**Selection of a crystal with a given formation energy from crystals that contain tantalum**

Objective: identify which of 10 crystals that contain tantalum has a formation energy of -0.9129 eV/atom, within 0.1000 eV/atom. The formation energy is calculated for one candidate at a time with r2SCAN in GPAW 26.7.0.

For guidance, the previously known mean atomic mass of each candidate is listed.

| candidate | mean atomic mass (u) |
|---|---|
| Ta2Nb3VN6 (P3m1) | 64.6 |
| TaCu5 (P6_322) | 83.1 |
| Ta3W5 (Pmmm) | 182.8 |
| Ti2TaNbO8 (Pmmm) | 41.5 |
| TaNb2AlW4 (P4/mmm) | 141.1 |
| RbTaN2 (R-3m) | 73.6 |
| Ta3VO10 (Pm) | 53.8 |
| Hf2TaC (Imm2) | 137.5 |
| Ta3NbW2C6 (P-62m) | 89.6 |
| TaSeN (C2/m) | 91.3 |

Selection rule, valid for crystals that contain tantalum: a higher mean atomic mass mostly indicates a higher formation energy, according to earlier results.

The first candidate is Hf2TaC. Its formation energy is -0.1550 eV/atom. Since the value exceeds the target, the search moves to a lower mean atomic mass. TaSeN, at 91.3 u, gives -0.8526 eV/atom. TaSeN meets the target with -0.8526 eV/atom. The search required two runs.